We search 13 crystals of space group Cm that contain phosphorus for one whose formation energy equals −0.7943 eV/atom within 0.0200 eV/atom. Each candidate in turn gets a calculation with SevenNet-l3i5 in SevenNet. Earlier calculations give the volume per atom of each candidate, as the following table lists.

| candidate | volume per atom (Å³) |
|---|---|
| Al6Sb3AsP2 | 25.84 |
| Ga4In4As3P5 | 24.65 |
| Al7SbAs2P4 | 22.71 |
| TaNbAsP | 17.01 |
| Ga7SbAs2P4 | 22.70 |
| Ga5InSb3P3 | 25.75 |
| Ga2InAsP2 | 23.55 |
| Ga2In4As5P | 27.08 |
| Mg2ZnSi2GeP6 | 21.54 |
| AlGaIn2P4 | 23.53 |
| AlGa5P6 | 20.82 |
| GaPN2O | 12.10 |
| In7SbAs2P4 | 28.65 |

Among crystals of space group Cm that contain phosphorus, a larger volume per atom mostly goes with a higher formation energy, as earlier results show. The search uses this to choose its candidates.

1. The search starts with Ga4In4As3P5, whose formation energy comes out as −0.3027 eV/atom.
2. Too high, so we pick a crystal with a smaller volume per atom, namely GaPN2O at 12.10 Å³. It yields −0.8498 eV/atom.
3. The result lies below the target. We therefore turn to TaNbAsP, whose volume per atom of 17.01 Å³ is larger, and obtain −0.7935 eV/atom.

That matches the target of −0.7943 eV/atom, and the search stops after three runs.